### Search over biaxial strain in the (001) plane for a target volume per atom in TaNbAsP (Imm2)

Goal: find the biaxial strain in the (001) plane at which the volume per atom of TaNbAsP (Imm2) reaches 16.442 Å³, within 0.020 Å³. Calculations with PBE in GPAW 26.7.0 are used to answer this. Of all possible settings, only -3, -2, -1 and 0 % can be used in a run.

Starting point -1 % yields 16.604 Å³. Because stretching a crystal usually gives it more volume, a value that is too high means stepping toward -2 %. Result: 16.439 Å³. That is within tolerance, so the search stops here. Exactly 16.442 Å³ would correspond to about -1.98 %, interpolated between runs.